Exercise: the pressure that gives Ba2NbBiO6 (P4/mmm) a chosen density

At what pressure is the density of Ba2NbBiO6 (P4/mmm) equal to 7.32 g/cm³, within 0.01 g/cm³? We answer with WC runs in SIESTA 5.4.2. The search is restricted to 0, 1.5, 3, 4.5 and 6 GPa, since no other settings can be run.

Run 1, at 0 GPa, gives 7.10 g/cm³. So far the result is too low, and pressure raises the density. This points to 1.5 GPa, which gives 7.17 g/cm³. By a straight line through the last two runs, the target lies at about 4.7 GPa. Running 4.5 GPa, the closest available, yields 7.32 g/cm³. This is within the tolerance, and the search stops here, after three runs.

All runs described above appear in the table below, in the sequence in which they were carried out.

| pressure (GPa) | density (g/cm³) |
|---|---|
| 0 | 7.10 |
| 1.5 | 7.17 |
| 4.5 | 7.32 |